Ti2TaNb3N6 (Cm): biaxial strain in the (100) plane required for a target volume per atom

The biaxial strain in the (100) plane is sought at which Ti2TaNb3N6 (Cm) has a volume per atom of 10.8 Å³, within 0.1 Å³, using calculations with PBE in VASP. No settings other than -2.4, -1.2, 0, +1.2 and +2.4 % were accessible to the calculations.

The initial run at 0 % yields 10.4 Å³. Since stretching a crystal usually gives it more volume and the present value is too low, +1.2 % is the natural next setting. It yields 10.6 Å³. A straight line through the last two runs reaches the target at about +2.4 %. The nearest available setting, +2.4 %, gives 10.8 Å³. This lies within the tolerance, and the search ends after three runs.